This section describes a search for the pressure that brings the mean nearest-neighbour distance of PbTiO3 (cubic perovskite) to 2.0954 Å, with a tolerance of 0.0030 Å. All runs use PBE in VASP 6.6.1. Calculations can be performed only at 0, 4, 8, 12 and 16 GPa.

At 0 GPa, a value of 2.1488 Å is obtained in the first run. The value obtained so far is too high. Since pressure usually brings the atoms closer together, the next run is made with 4 GPa, which gives 2.1330 Å. A straight line through the last two runs reaches the target at about 13.5 GPa. The nearest available setting, 12 GPa, is used next and gives 2.1056 Å. From a linear estimate based on the last two results, the target is expected near 15.0 GPa. The closest setting that can be used is 16 GPa, where 2.0936 Å is obtained. This is within the tolerance around the target of 2.0954 Å, and the search is ended after four runs.